A search among crystals of space group P3m1 for a given Debye temperature

Which of 16 crystals of space group P3m1 has a Debye temperature of 236.34 K, within 20.00 K? To find out, we calculate the Debye temperature for one candidate after another with PBE in CP2K 2026.2. We start from the volume per atom of each candidate, which earlier calculations provide, as shown in the following table.

```
candidate   volume per atom (Å³)
GaBP2                      16.12
AlB2SbP2                   17.10
MnZnSO                     16.78
Si5Ge                      20.93
GaIn2Sb2P                  31.16
Al3CuPt                    15.83
In2PN                      21.21
CdHg2Te3                   37.18
Al2InSbP2                  25.69
GaAlN2                     11.26
LuYO3                      13.39
CdHg2Te2Se                 34.97
GaAlSb2                    30.34
YGaN2                      15.24
Ga2AsP                     22.45
ZnCd2Te3                   34.44
```

Since earlier results for crystals of space group P3m1 show that those with a larger volume per atom mostly have a lower Debye temperature, we let the volume per atom guide which candidate comes next. A first calculation for YGaN2 gives a Debye temperature of 370.50 K. The target lies below this value. The next crystal should have a larger volume per atom, and In2PN, at 21.21 Å³, is chosen. Its result is 290.43 K. A linear estimate based on the last two results points to a volume per atom of about 25.24 Å³. Among the candidates still open, Al2InSbP2 (25.69 Å³) is nearest, giving 335.94 K. Contrary to the rule of thumb, Al2InSbP2 takes us further from the target, which shows that the volume per atom alone does not decide the outcome. We carry on from here. Because the result is too high, we choose GaAlSb2 next, whose volume per atom of 30.34 Å³ is larger. Its value is 260.11 K. A straight line through the last two results puts the target at a volume per atom of about 31.80 Å³. Of the remaining candidates, GaIn2Sb2P comes nearest with 31.16 Å³, and it gives 230.38 K. Since the result agrees with the target value, 236.34 K, within the tolerance, this is the crystal we wanted.